We want to find the pressure at which CsAgO (I4/mmm) has a density of 5.8 g/cm³, to within 0.1 g/cm³. The calculations use PBEsol in Quantum ESPRESSO. Only the settings 0, 2, 4 and 6 GPa can actually be computed here.

At 0 GPa, the first result is 5.4 g/cm³. So far the result is too low. We know that pressure raises the density. That points us to 2 GPa, and this run gives 5.9 g/cm³. This lands close enough to 5.8 g/cm³, and we stop. Interpolated between the runs, the setting for exactly 5.8 g/cm³ comes out near 1.60 GPa.